## Finding the share of Mo replaced by W that gives MoTe2 (single layer) a target lattice parameter a

The task is to find the share of Mo replaced by W at which MoTe2 (single layer) has a lattice parameter a of 3.461 Å, to within 0.002 Å. The calculations use PBEsol in CP2K 2026.2. Only 0, 25, 50, 75 and 100 % can be chosen as settings for a run.

Our first calculation is at 25 %. It gives 3.437 Å. The value is below the target, but one run does not show the direction. So we try 50 %, which gives 3.448 Å. A straight line through the last two runs reaches the target at about 80 %. The nearest setting available is 75 %, and it gives 3.454 Å. We keep going the same way, to 100 %, and obtain 3.460 Å. This is close enough to 3.461 Å, so the search is complete after four runs.